The goal is the biaxial strain in the (001) plane that brings the band gap of CaS (rock salt) to 1.992 eV, within 0.006 eV. We calculate with LDA in Elk. The crystal structures come from an earlier relaxation with PBEsol. The data set contains runs at -1.5, -0.75, 0, +0.75 and +1.5 % only.

Starting at +1.5 %, the calculation gives 2.113 eV. A value that is too high at the outermost setting leaves only one direction open. The search therefore tries +0.75 % next and obtains 2.093 eV. The result approaches the target but stops short, so we push on to 0 % and get 2.072 eV. The last step goes the right way but not far enough, so the next run moves on to -0.75 %. It gives 2.034 eV. The last two runs, joined by a straight line, point to about -1.58 %. The closest available setting, -1.5 %, gives 1.994 eV. This lies within the tolerance, so the search stops.